Screening crystals of space group Imma for a target formation energy

Which of 11 crystals of space group Imma has a formation energy of −1.998 eV/atom, within 0.100 eV/atom? We calculate the formation energy one candidate at a time with LDA in VASP. Each candidate's mean nearest-neighbour distance, taken from earlier calculations, is listed in the table.

| candidate | mean nearest-neighbour distance (Å) |
|---|---|
| RbVMnO6 | 1.93 |
| ZrSnS4 | 2.54 |
| MgSi2O4 | 1.78 |
| ScAlN2 | 2.09 |
| AgPtPb | 2.80 |
| MgPtPb | 2.74 |
| RbVFeO6 | 1.93 |
| ScZnAlO4 | 1.94 |
| MgSn2O4 | 2.08 |
| MgZnCu | 2.60 |
| ScAlMgO4 | 1.95 |

The choice is guided by earlier results for crystals of space group Imma: those with a larger mean nearest-neighbour distance mostly have a higher formation energy.

We start with AgPtPb, whose formation energy comes out as 0.020 eV/atom. To lower the result, the next candidate has a smaller mean nearest-neighbour distance: MgSn2O4 at 2.08 Å, yielding −2.091 eV/atom. This crystal is the one sought, and the search ends.